This entry tracks the search for the shear strain between [100] and [001] that brings the mean nearest-neighbour distance of Ba3Ti2TaO9 (P4/mmm) to 2.1459 Å, within 0.0005 Å, using r2SCAN calculations in VASP 6.6.1. Keep in mind that results exist only at 0, +1.12, +2.25 and +3.38 %.

Starting at 0 %, we get 2.1559 Å. An extreme setting was tried first. The value there is too high. Only one direction is left open. Setting +1.12 % is run next. It yields 2.1528 Å. From the last two runs, a linear estimate gives roughly +3.6 %. The next run is at +3.38 %, the nearest available, and gives 2.1461 Å. That is within the tolerance, so the search stops here.

All runs mentioned so far are collected below, in the order they were carried out.

```
strain (%)  mean nearest-neighbour distance (Å)
0                                        2.1559
1.12                                     2.1528
3.38                                     2.1461
```